**Search among crystals of three elements for a target mean nearest-neighbour distance**

Goal: find which of 12 crystals of three elements has a mean nearest-neighbour distance of 2.058 Å, within 0.040 Å. Candidates are calculated one at a time with PBEsol in VASP 6.6.1.

The candidates and their known mean atomic masses are listed below.

| candidate | mean atomic mass (u) |
|---|---|
| Mg5Zn2O7 (R-3m) | 26.02 |
| Sr3Pt2O7 (C2/m) | 63.75 |
| MoTeO6 (P4mm) | 39.94 |
| LiAgSe (P4/mmm) | 64.59 |
| Cd2AuSn (F-43m) | 135.12 |
| ZrGaH3 (Cmcm) | 32.79 |
| InAg2Sn (P3m1) | 112.32 |
| NiSi3P4 (I-42m) | 33.36 |
| CaZrF6 (Fm-3m) | 30.66 |
| HfV3N4 (R-3m) | 48.42 |
| Ti3WC4 (R-3m) | 46.94 |
| Sb3Te3N (P-62m) | 108.87 |

The choice is guided by earlier results for crystals of three elements: there, a higher mean atomic mass mostly means a larger mean nearest-neighbour distance.

The first calculation, for ZrGaH3, gives 1.877 Å. The result is below the target, so the next candidate has a higher mean atomic mass. HfV3N4, at 48.42 u, gives 2.081 Å. This crystal fits the target within tolerance, so the search stops here.